Among 12 crystals that contain tungsten, the question is which has a density of 7.600 g/cm³, within 0.400 g/cm³. To answer it, candidates are calculated in turn with LDA in GPAW 26.7.0.

The table below lists each candidate with its mean atomic mass, which is known in advance.

```
candidate,mean atomic mass (u)
TaWS4 (P-6m2),82
WSiGe2 (P-4m2),89
NbW (Fd-3m),138
WTeS (P-3m1),114
WMoTe2SeS (P3m1),108
TaWMo2 (Heusler),139
K2WCl6 (Fm-3m),53
NbW3 (Cu3Au type),161
WMo (P4/nmm),140
IrW7 (Pm-3),185
WSnSe2S2 (P-6m2),87
WSiGe (Cmcm),95
```

Earlier data on crystals that contain tungsten show a tendency that helps here. Those with a higher mean atomic mass mostly also have a higher density, and the next candidate is chosen accordingly.

The first calculation, for WMo, gives a density of 15.316 g/cm³.

The value is too high. A lower mean atomic mass should help, so TaWS4 (82 u) is next. Its result is 7.729 g/cm³.

The search ends with this crystal, after two runs.